At which pressure does the maximum zone-centre phonon frequency without LO shift of HfB2 (P6/mmm) reach 870.2 cm⁻¹, within 3.0 cm⁻¹? This is determined here through PBEsol calculations in VASP. Results can be obtained at 0, 4, 8, 12 and 16 GPa. Intermediate or additional settings are not available.

The run at 8 GPa returns 856.7 cm⁻¹. The first value lies below the target. To determine which way to proceed, a second calculation is made at 12 GPa, giving 871.8 cm⁻¹. The value is sufficiently close to the target of 870.2 cm⁻¹, and the search is complete after two runs. Interpolation between the calculated points gives about 11.58 GPa for a value of exactly 870.2 cm⁻¹.